**Finding a crystal with a given ionisation energy among films that contain barium**

Which of 11 films that contain barium has an ionisation energy of 3.4 eV, within 0.1 eV? The ionisation energy is calculated for one candidate at a time, with PBEsol in CP2K 2026.2. All structures had been relaxed with r2SCAN first. That is a different method from the one used here.

The table below gives the band gap for each candidate. The values come from earlier calculations.

<table>
<tr><th>candidate</th><th>crystal structure</th><th>film</th><th>band gap (eV)</th></tr>
<tr><td>BaTeO3(001)</td><td>P2_1/m</td><td>6.8 Å</td><td>3.6</td></tr>
<tr><td>BaAgAs(11-20)</td><td>P6_3/mmc</td><td>9.1 Å</td><td>0.4</td></tr>
<tr><td>BaMo3Te3(0001)</td><td>P6_3/m</td><td>4.6 Å</td><td>0.9</td></tr>
<tr><td>BaSrCa2Sb2O(100)</td><td>I4mm</td><td>9.6 Å</td><td>0.5</td></tr>
<tr><td>BaCuO2(001)</td><td>Cmcm</td><td>8.0 Å</td><td>0.7</td></tr>
<tr><td>BaSrO2(11-20)</td><td>P-6m2</td><td>7.3 Å</td><td>1.2</td></tr>
<tr><td>BaCdAsF(100)</td><td>P4/nmm</td><td>8.8 Å</td><td>0.9</td></tr>
<tr><td>Ba2SnPbO6(100)</td><td>I4/m</td><td>5.9 Å</td><td>1.0</td></tr>
<tr><td>BaClF(100)</td><td>P4/nmm</td><td>6.5 Å</td><td>4.6</td></tr>
<tr><td>BaO2(001)</td><td>I4/mmm</td><td>10.1 Å</td><td>2.2</td></tr>
<tr><td>Ba2Li2CS(11-20)</td><td>P-6m2</td><td>8.3 Å</td><td>0.2</td></tr>
</table>

The rule for films that contain barium is simple. A larger band gap mostly comes with a higher ionisation energy. So band gap guides the search.

The calculation for Ba2SnPbO6(100) comes first. It gives an ionisation energy of 5.3 eV.

This is too high, so we need a smaller band gap. BaAgAs(11-20) has 0.4 eV. Its result is 3.4 eV.

This crystal fits. The search stops here.